## Finding a target longitudinal speed of sound within crystals that contain oxygen

Goal: a longitudinal speed of sound of 7.20 km/s, with a tolerance of 0.20 km/s. Candidates: 11 crystals that contain oxygen. Method: LDA in SIESTA 5.4.2, one crystal per run.

Each candidate comes with a known mean atomic mass, as follows:

| candidate | mean atomic mass (u) |
|---|---|
| Mg3NiO4 (Pm-3m) | 24.45 |
| SrCaTi2O6 (Fm-3m) | 31.94 |
| ZnO (rock salt) | 40.69 |
| CdO (wurtzite) | 64.20 |
| CsAlO2 (Fd-3m) | 47.97 |
| IrRuO4 (I4_1md) | 59.55 |
| GaCuO2 (P6_3/mmc) | 41.32 |
| LiBiO3 (R3c) | 52.78 |
| BaSrScTaO6 (F-43m) | 54.69 |
| IrRuO4 (Cmmm) | 59.55 |
| In3BiO6 (R3) | 64.94 |

In earlier results on crystals that contain oxygen, mean atomic masses and longitudinal speeds of sound mostly move in opposite directions: a higher mean atomic mass, a lower longitudinal speed of sound. That guides the choice. First up: IrRuO4 (I4_1md). Result: 6.78 km/s. Too low. A crystal with a lower mean atomic mass comes next: BaSrScTaO6, at 54.69 u. It gives 6.88 km/s. The last two points suggest, on a straight line, a mean atomic mass of about 39.14 u. With 40.69 u, ZnO is the closest remaining choice, giving 6.95 km/s. The last result is below the target, so the search moves to a lower mean atomic mass. SrCaTi2O6, with 31.94 u, gives 8.93 km/s. The search ends without a match. Judging by the results so far and the rule behind the search, the wanted crystal should have a mean atomic mass between 31.94 u and 40.69 u. None of the untried candidates falls in that range. The closest result was that of ZnO, at 6.95 km/s.